To find out at which pressure the mean nearest-neighbour distance of AlPO4 (P3_221) equals 1.5770 Å within 0.0007 Å, a series of PBE runs was made in GPAW 26.7.0. Keep in mind that results exist only at 0, 5, 10, 15 and 20 GPa.

The search begins at 0 GPa, with a result of 1.5850 Å. The value so far is too high. Since pressure usually brings the atoms closer together, the next setting to try is 5 GPa, which gives 1.5810 Å. From the last two runs, a linear estimate gives roughly 10.0 GPa. The next run is at 10 GPa, the nearest available, and gives 1.5772 Å. That result is within the tolerance, which ends the search.